Using VASP with rev-vdW-DF2, we search for the pressure at which VReSe4 (P-6m2) has a change in volume per atom of -6.347 %, to within 0.300 %. Runs can be done at 1.5, 3, 4.5 and 6 GPa, but not at any setting in between or beyond.

A first calculation at 4.5 GPa yields -8.453 %.

The value is below the target, but one run alone cannot tell us which way to move. A second run at 1.5 GPa gives -3.830 %.

Drawing a straight line through the last two points puts the target near 3.1 GPa, so we run at 3 GPa, the closest setting available, and get -6.545 %.

That is close enough to the target of -6.347 %, so the search ends after three runs.